At which pressure does the lattice parameter a of FePd (CsCl type) reach 2.9833 Å, within 0.0010 Å? Calculations with PBEsol in GPAW answer this. The available runs use 0, 1.5, 3 and 4.5 GPa, and nothing lies in between.

Starting at 0 GPa, we find 3.0061 Å. So far the value is too high. We know that pressure usually shortens the lattice parameters. This points to 3 GPa as the next setting, and it yields 2.9905 Å. Drawing a straight line through the last two results, we expect the target at about 4.4 GPa. The closest setting we can use is 4.5 GPa, which yields 2.9831 Å. That is close enough to the target of 2.9833 Å, and the search ends here.